At what share of Sn replaced by Si does SnO2 (rutile) reach a transverse speed of sound of 7.0 km/s, within 0.2 km/s? I worked it out with PET-OMAD-S calculations in UPET 0.3.1. My runs are limited to 25, 50, 75 and 100 %, with nothing in between.

At 50 % the first calculation gives 4.1 km/s.
The value is below the target, and with a single point I can't tell the direction, so I tried 25 % next, which gives 3.8 km/s.
The change moved away from the target, so the next run was at 100 %, in the other direction, which gives 6.9 km/s.
That falls inside the tolerance, and the search took three runs in total.